The aim is to find the biaxial strain in the (0001) plane at which NiPdO2 (R-3m) has a density of 7.671 g/cm³, to within 0.010 g/cm³. Calculations were performed with r2SCAN using the unnamed plane-wave code. Results exist for the settings -1, -0.5, 0, +0.5 and +1 % only. Intermediate settings were not computed.

Starting at 0 %, the value obtained is 7.748 g/cm³. As stretching a crystal usually lowers its density, and the value obtained so far was too high, the search continued with +0.5 %. The result was 7.692 g/cm³.

Moving further in the same direction, the next run is made at +1 %. It gives 7.636 g/cm³. For this entry no available setting is accepted. The target, 7.671 g/cm³, falls between the results at +0.5 % and +1 %, two neighbouring settings, and neither is within the tolerance. The closest value, 7.692 g/cm³, comes from +0.5 %. On a straight line between the two results the target corresponds to about +0.69 %.